Which share of In replaced by Al brings MgIn4CdS8 (F-43m) to the wanted mean nearest-neighbour distance?

The task is to find the share of In replaced by Al that brings the mean nearest-neighbour distance of MgIn4CdS8 (F-43m) to 2.56 Å, within 0.01 Å. Calculations with PBE in VASP answer it. At present the workflow accepts just the settings 0, 25, 50, 75 and 100 %.

The first run, at 75 %, gives 2.47 Å.

Too low so far. To learn which way to go, we add a run at 50 %, which gives 2.48 Å.

The direction is right and the step too small. We go on to 25 % and get 2.51 Å.

Still short of the target, we push further to 0 %, which gives 2.56 Å.

This is within the tolerance, so the search ends.